The biaxial strain in its plane is sought at which As2Te3 (single layer) has a film height of 5.929 Å, to within 0.010 Å. The film height is calculated with PBEsol using VASP. Calculations are available only at the following settings: -0.8, 0, +0.8 and +1.6 %.

Run 1 is made at -0.8 % and gives 6.080 Å. The first run used the extreme setting at one end of the available range, and its value was already too high. Only settings on one side of it could therefore bring the value down, and the next run used 0 %, which gave 6.018 Å. A linear estimate based on the last two runs points to about +1.15 %, and the nearest available setting, +0.8 %, yields 5.954 Å. Moving further in the same direction, the next run at +1.6 % gives 5.891 Å, since the last step was not sufficient. The search ends without a match. The settings +0.8 % and +1.6 % are adjacent, and their results bracket the target of 5.929 Å, yet both fall outside the tolerance. The closest result, 5.954 Å, belongs to +0.8 %. A straight line between the two results meets the target at approximately +1.12 %.